Which of 13 crystals of space group P4/mmm that contain chlorine has a volume per atom of 27.77 Å³, within 0.60 Å³? We calculate the volume per atom for one candidate at a time with PET-OMAD-S in UPET 0.3.1. The table below lists the known mean atomic mass of each candidate.

\begin{tabular}{lr}
\hline
candidate & mean atomic mass (u) \\
\hline
K2PdCl4 & 46.63 \\
Cs2PtCl4 & 86.10 \\
K2PtCl4 & 59.30 \\
Cs2InTlCl6 & 79.77 \\
K2HCl & 28.66 \\
Li2HCl & 12.58 \\
Mg2CdAsCl3 & 48.90 \\
KSn2PCl6 & 52.02 \\
Rb2PtCl4 & 72.55 \\
CsSnIBrCl & 98.77 \\
Cs4SnPbCl12 & 71.28 \\
RbSn2PCl6 & 56.66 \\
Cs2AuPCl6 & 70.65 \\
\hline
\end{tabular}

Among crystals of space group P4/mmm that contain chlorine, a higher mean atomic mass has mostly gone together with a larger volume per atom in earlier results. This helps us decide which candidate to try. Our first choice is CsSnIBrCl. Its volume per atom is 39.37 Å³. Too high, so we move to a lower mean atomic mass and try RbSn2PCl6 (56.66 u). Its result is 29.97 Å³. Going by a linear estimate through the last two results, the target lies at a mean atomic mass near 46.80 u. Among the remaining crystals, K2PdCl4 is closest with 46.63 u, and it gives 28.54 Å³. To bring the result down, we choose K2HCl, whose mean atomic mass is lower at 28.66 u. The calculation gives 27.91 Å³. With this result inside the tolerance, the search has found its crystal after four runs.